The search looked for a mean nearest-neighbour distance of 2.768 Å, within 0.020 Å, among 11 crystals that contain molybdenum. Each candidate was calculated in turn in CP2K at the optB88-vdW level.

Each candidate's mean atomic mass had been known before the search and is given here.

```
candidate  structure  mean atomic mass (u)
Nb2Mo3        I4/mmm                  94.7
NbMoS4         P-6m2                  52.8
WMoTe3S         P3m1                 115.8
TiMoN         I4_1md                  52.6
MoSiC2           R3m                  37.0
Mo2Se3S        P-3m1                  76.8
ReMoSe4           Cm                  99.7
NbMoSe4           Cm                  84.1
Ti3Mo2          R-3m                  67.1
TaW2MoSe8       Pmm2                 106.4
Hf2MoSnS8       P3m1                  69.0
```

Earlier results for crystals that contain molybdenum showed that those with a higher mean atomic mass mostly had a larger mean nearest-neighbour distance, and this guided the choice of candidates. For the first candidate, Hf2MoSnS8, the result was 2.539 Å. Too low. The search moved to a higher mean atomic mass and chose Nb2Mo3, at 94.7 u, which gave 2.775 Å. This was the crystal sought, and the search ended after two runs.